Here the task is to find, among 13 crystals of space group Pm, a crystal whose minimum direct gap is 2.757 eV, with a tolerance of 0.050 eV. Each candidate is calculated separately with r2SCAN, running VASP. The crystal structures had been relaxed beforehand with a different method, r2SCAN+rVV10.

What I have to start with is the mean atomic mass of each candidate, listed below.

| candidate | mean atomic mass (u) |
|---|---|
| Pb4Bi4Te5Se5 | 149.87 |
| Ge2Sn2Se3S | 81.46 |
| Ge3PbTe4 | 116.94 |
| Ge3SnTeSe3 | 87.64 |
| Mg2ZnGe3O6 | 35.66 |
| W4Te7Se | 142.29 |
| CdSn5S6 | 74.86 |
| Mg2ZnSn3O6 | 47.18 |
| Ge3PbS4 | 69.17 |
| WMoO6 | 46.97 |
| Mo4Te7Se | 113.00 |
| Ge3PbSe4 | 92.62 |
| GeSnTeSe | 99.48 |

Earlier results for crystals of space group Pm show that those with a higher mean atomic mass mostly have a smaller minimum direct gap. I use this to guide my choice.

My first choice is CdSn5S6, with a result of 0.906 eV. Too low, then. I move to WMoO6, whose mean atomic mass is lower at 46.97 u, and get 2.766 eV. This is near enough to 2.757 eV, and I take this crystal as the one sought.